This search looked for the strain along [001] under uniaxial stress that brought the volume per atom of Ir (fcc) to 14.376 Å³, within 0.010 Å³, using PET-MAD-S 1.6 calculations in UPET. No runs were possible at settings other than 0, +1.2, +2.4 and +3.6 %.

The starting point was +2.4 %, where the value came out as 14.458 Å³. The value so far was too high. Since stretching a crystal usually gives it more volume, the next run used 0 %, which gave 14.297 Å³.

A straight line through the last two runs reached the target at about +1.2 %. The nearest available setting was +1.2 %, which gave 14.377 Å³. That value was close enough to 14.376 Å³, and the search stopped there, having taken three runs.